We're looking among 11 crystals of space group Pm that contain sulfur for one with an effective hole mass of 0.47 mₑ, to within 0.02 mₑ. We work through them one by one, using r2SCAN in VASP 6.6.1. From earlier calculations we already know the band gap for every candidate. The table lists them.

```
candidate	band gap (eV)
Mg3Zn3TeSe3S2	1.731
Mg3ZnSeS3	3.246
Zn3Cd3Te4S2	0.640
Zn2Hg2Se3S	0.409
Cd10Te3Se5S2	0.728
Pb8Te3SeS4	0.692
LiAuH2S2	1.067
Mg3Cd3Te4S2	1.281
Sn4Te2SeS	0.783
ZnPb3SeS3	1.196
Mg5ZnTeSe3S2	2.106
```

Earlier results for crystals of space group Pm that contain sulfur show that those with a larger band gap mostly have a larger effective hole mass. We can use that to guide the choice.

We start with Zn2Hg2Se3S, and its effective hole mass comes out at 0.15 mₑ. This is too low. A crystal with a larger band gap is next. This is Mg5ZnTeSe3S2, with a band gap of 2.106 eV. It gives 0.56 mₑ. Fitting a straight line through the last two results, we'd want a band gap of roughly 1.733 eV. Mg3Zn3TeSe3S2 comes closest among the rest at 1.731 eV. It gives 0.48 mₑ. That's within the tolerance of the target, so we have found our crystal.